Search for the biaxial strain in the (0001) plane at which HgTe (P3_221) reaches a target density

For HgTe (P3_221), the biaxial strain in the (0001) plane is varied until the density is 8.226 g/cm³ within 0.030 g/cm³. All runs use PBE in the unnamed plane-wave code. Runs are possible only at the following settings: -2, -1, 0, +1 and +2 %.

The first run, at 0 %, gives 7.986 g/cm³. So far the result is too low, and because stretching a crystal usually lowers its density, the search moves to -2 %: 8.238 g/cm³. This meets the target within the tolerance. The search ends after two runs. An interpolation between runs gives about -1.90 % for exactly 8.226 g/cm³.